Finding the pressure that gives Si (R-3) a chosen density

At which pressure does the density of Si (R-3) reach 2.87 g/cm³, within 0.01 g/cm³? Calculations with PET-OMAD-S in UPET answer this. The available settings are limited to 0, 2.5, 5 and 7.5 GPa.

At 0 GPa, the first calculation gives 2.65 g/cm³.

So far the value is too low. It is known that pressure raises the density. This points to 2.5 GPa as the next setting. The result is 2.72 g/cm³.

A straight line through the last two runs reaches the target near 7.9 GPa. The nearest available setting is 7.5 GPa, which gives 2.87 g/cm³.

This is within the tolerance of the target. The search ends with three runs in total.